The question is which of 11 sheets that contain selenium has an electron affinity of 5.105 eV, within 0.050 eV. The electron affinity is calculated for one candidate at a time with r2SCAN+rVV10 in VASP. All calculations use structures relaxed beforehand with PBE+D3(BJ). Earlier calculations provide the band gap for all candidates. These values are collected below.

| candidate | form | band gap (eV) |
|---|---|---|
| WMoSe4 | 3 layers | 1.092 |
| HfSe2 | 2 layers | 0.742 |
| Ga2InSe2S | single layer | 2.326 |
| Bi2Se2S | parallel, Se over Se | 0.986 |
| PtSe2 | parallel, Se over Pt | 0.791 |
| MoSe2 | single layer | 1.664 |
| Mo2Se3S | 2 layers | 1.105 |
| ZrSe3 | single layer | 0.494 |
| WSe2 | turned 180°, Se over a hollow | 1.494 |
| Hf2SeS3 | single layer | 1.155 |
| As2Se3 | 3 layers | 0.535 |

Among sheets that contain selenium, a larger band gap has mostly gone with a smaller electron affinity in earlier results, and the choice is made accordingly.

For Bi2Se2S, the first candidate, the calculation gives 4.992 eV. The result falls short of the target. The next candidate is therefore HfSe2, whose band gap is smaller at 0.742 eV. Its result is 5.060 eV. The target is met by HfSe2, whose result is 5.060 eV. In all, two runs were required.